Calculations with MACE-MPA-0 in MACE were made, one candidate at a time, to find which of 8 crystals that contain vanadium reached an elastic constant C13 of 31 GPa, within 3 GPa.

The table below lists the formation energy of the candidates, as obtained in earlier calculations.

| candidate | formation energy (eV/atom) |
|---|---|
| ZrHfV2N4 (P4/mmm) | -1.3479 |
| HfVC (P3m1) | -0.4819 |
| Ta3V3N4 (P4mm) | -0.9709 |
| V7Ir (I4/mmm) | -0.2513 |
| ZrVSiC (P4/mmm) | -0.1608 |
| VPd4Ge (P-6m2) | -0.2619 |
| VSi4C5 (R3m) | -0.1686 |
| VCo4Si10 (I4/mmm) | -0.3861 |

Earlier results for crystals that contain vanadium showed that those with a higher formation energy mostly had a lower elastic constant C13, and this guided the choice of candidates.

First, VSi4C5 was calculated, with a result of 99 GPa. This was too high, so a crystal with a higher formation energy was tried next: ZrVSiC, with a formation energy of -0.1608 eV/atom. It gave 29 GPa. This crystal met the target within the tolerance, which concluded the search after two runs.